Which biaxial strain in the (0001) plane gives Ag (hcp) the wanted mean nearest-neighbour distance

Search log for Ag (hcp): which biaxial strain in the (0001) plane gives a mean nearest-neighbour distance of 2.8578 Å, with a tolerance of 0.0050 Å? Each point is a PBE calculation in GPAW. We can run at -3.6, -2.4, -1.2 and 0 %, with nothing in between.

At 0 %, the first calculation returns 2.9307 Å. Result too high at this point. It is known that stretching a crystal usually moves its atoms apart. Following that, -1.2 % was tried and gave 2.8955 Å. From the last two runs, a linear estimate gives roughly -2.5 %. The closest setting that can be run is -2.4 %, and it yields 2.8603 Å. -2.4 % gives 2.8603 Å, which meets the target of 2.8578 Å. That ends the search, after three runs.